We look for a crystal among 9 crystals of space group P3m1 whose elastic constant C33 is 40.82 GPa, to within 10.00 GPa. Candidates are calculated one by one with PBE in VASP 6.6.1.

Earlier calculations provide the mean nearest-neighbour distance for all candidates. They are collected here.

```
candidate    mean nearest-neighbour distance (Å)
Al2GaBN4                                   1.781
Ge2SnTeSe2                                 2.803
Be2Hg2SeS3                                 2.294
Mg3Zn2CdTe6                                2.752
Mg3Zn2CdS6                                 2.419
GaAlN2                                     1.922
Mg3Zn2CdSe6                                2.547
ScAlInN3                                   2.191
CaBe2CS                                    2.032
```

For crystals of space group P3m1, earlier results suggest that a larger mean nearest-neighbour distance usually comes with a lower elastic constant C33, and the search follows this. First we calculate Mg3Zn2CdS6, which gives 105.77 GPa. The value is too high, which points to a larger mean nearest-neighbour distance. The next choice, Mg3Zn2CdSe6 at 2.547 Å, yields 84.84 GPa. The result lies above the target, so the search moves to a larger mean nearest-neighbour distance. Mg3Zn2CdTe6, at 2.752 Å, gives 66.11 GPa. Since the result exceeds the target, the next choice is Ge2SnTeSe2, whose mean nearest-neighbour distance of 2.803 Å is larger. It yields 35.73 GPa. This is the crystal we were looking for, and the search ends here.